## Identifying, among crystals that contain nitrogen, a crystal with a specified cohesive energy

Among 10 crystals that contain nitrogen, a crystal is sought with a cohesive energy of 5.341 eV/atom, within a tolerance of 0.050 eV/atom. The cohesive energy of each candidate is calculated in turn with PBEsol, using VASP 6.6.1. Prior to these calculations, all structures were relaxed with HSE06+D3.

For each candidate, the mean atomic mass is already available and is listed below.

```
candidate  structure  mean atomic mass (u)
AgCN             R3m                  44.6
AgCN            P6mm                  44.6
AuCN            P6mm                  74.3
PNF2          Cmc2_1                  20.7
AuCN             R3m                  74.3
H4CN2O       P-42_1m                   7.5
CuCN            P6mm                  29.9
CuCN             R3m                  29.9
H4CSN2       P-42_1m                   9.5
AsPN2F4           Cm                  26.2
```

Earlier results for crystals that contain nitrogen show that those with a higher mean atomic mass mostly have a higher cohesive energy, and this guides the choice of candidates.

For H4CN2O, the first candidate, the calculation yields 4.574 eV/atom.

To raise the result, the search moves to a higher mean atomic mass, selecting AgCN (R3m) (44.6 u). The value obtained is 5.023 eV/atom.

Since the value falls short of the target, the next candidate should have a higher mean atomic mass. The choice falls on AuCN (P6mm) (74.3 u), which gives 5.363 eV/atom.

Accordingly, this is the crystal that was looked for, and no further candidates need be examined.